Which of 12 crystals that contain oxygen has a volume per atom of 10.99 Å³, within 0.30 Å³? The volume per atom is calculated for one candidate at a time with rev-vdW-DF2 in VASP 6.6.1. The following table gives the known mean atomic mass of every candidate.

| candidate | mean atomic mass (u) |
|---|---|
| CoSbSO2 (Pmm2) | 48.95 |
| Sn2Sb2O5 (P-3m1) | 62.33 |
| BaFeCO2 (P4/mmm) | 47.44 |
| Si6O (P-31m) | 26.36 |
| MgSnO2 (P2_1/m) | 43.75 |
| Mg2CdCuO4 (P4mm) | 36.07 |
| WMo2O6 (P3m1) | 52.41 |
| In2TeO3 (Pma2) | 67.54 |
| LuAl2GaO6 (P4/mmm) | 39.47 |
| GeO (Pmn2_1) | 44.31 |
| Sn7PbO8 (Cm) | 72.89 |
| Zn3CuGe2O6 (P4mm) | 41.74 |

The choice is guided by earlier results for crystals that contain oxygen, in which a higher mean atomic mass is mostly accompanied by a larger volume per atom.

For CoSbSO2, the first candidate, the volume per atom comes out at 14.53 Å³. The result exceeds the target. The next candidate is therefore Mg2CdCuO4, whose mean atomic mass is lower at 36.07 u, and it yields 11.17 Å³. This crystal meets the target within the tolerance and is the one sought, found after two runs.